Candidates: 12 crystals that contain gallium. The band gap of each is calculated in turn with PBE0 in PySCF 2.15.1 until one reaches 2.2 eV within 0.1 eV. Before these calculations, all structures had been relaxed with r2SCAN. The mean atomic mass of each candidate is already known and is listed below.

```
candidate,mean atomic mass (u)
AlGaInSb3 (P3m1),96.13
Al3GaSb2As2 (Cmm2),68.00
GaAgSe2 (I-42d),83.88
Ga3As2P (I-4m2),65.00
GaAl3As4 (P-43m),56.29
Ga3InN4 (P3m1),47.50
Ga3AlN4 (P3m1),36.52
Ga4PN3 (P-43m),43.99
Al2GaAs3 (P3m1),58.08
Al2GaInSbAsP2 (Cm),62.14
AlGaIn2Sb4 (P-4m2),101.67
GaAs (zinc blende),72.32
```

Guide for crystals that contain gallium: a higher mean atomic mass mostly means a smaller band gap, according to earlier results. Starting with GaAl3As4, the calculated band gap is 2.6 eV. To bring the value down, a crystal with a higher mean atomic mass is taken: Ga3As2P, at 65.00 u. Its result is 2.2 eV. This crystal satisfies the requirement, so no further candidates are checked. Total: two runs.